The target is a pressure of 4.6 GPa for Sn (bcc), within 0.4 GPa, and the variable to adjust is the volume per atom. Each run was a calculation with BLYP in VASP 6.6.1. Only a fixed set of settings was available for the calculations, namely 26.906, 27.207, 28.129, 29.352, 33.021 and 34.244 Å³, so the answer has to be one of these.

Starting at 26.906 Å³ gives a value of 6.2 GPa. It is known that a smaller volume means a higher pressure. As the result up to this point was too high, this pointed towards 27.207 Å³, which gave 5.7 GPa. A linear estimate from the last two runs puts the target at roughly 27.87 Å³, so the next run was at 28.129 Å³, the closest setting available. It gives 3.7 GPa. None of the available settings met the tolerance. The target, 4.6 GPa, lies between the results for 27.207 Å³ and 28.129 Å³, two neighbouring settings, and 28.129 Å³ comes closest with 3.7 GPa. Drawing a straight line between the two results gives an estimate of about 27.71 Å³ for the target.